For Li4MgZnSiGeO8 (Pm), the pressure is sought at which the density equals 3.706 g/cm³, with a tolerance of 0.010 g/cm³. The values are obtained from calculations with r2SCAN+D3(BJ) in the unnamed code. Calculations can be performed only at the following settings: 0, 1.5, 3, 4.5 and 6 GPa.

At 4.5 GPa, the first run produces a value of 3.663 g/cm³. It is known that pressure raises the density. As the value at this stage is too low, the search proceeds to 6 GPa, which gives 3.709 g/cm³. The target is thereby reached within the tolerance, and the search closes after two runs.